The question here is at which biaxial strain in the (0001) plane the density of Au5Sn (R32) reaches 16.198 g/cm³, to within 0.020 g/cm³. We answer it with PBE calculations in VASP. The available settings are -2.25, -1.5, -0.75 and 0 %. Any answer therefore has to be one of these values.

At -2.25 %, the starting point, the calculation yields 16.465 g/cm³. The result so far is too high. Since stretching a crystal usually lowers its density, the next setting should lie on the side that corrects this, so we ran -0.75 %, which gave 16.256 g/cm³.

From a linear estimate based on the last two runs, about -0.33 % should reach the target. The closest setting available is 0 %, giving 16.151 g/cm³. The search ends without a setting that meets the target. The target of 16.198 g/cm³ lies between the results for -0.75 % and 0 %, which are neighbouring settings, but neither result is within the tolerance. The closer of the two is 0 %, with 16.151 g/cm³. A straight line between the two results reaches the target at about -0.34 %.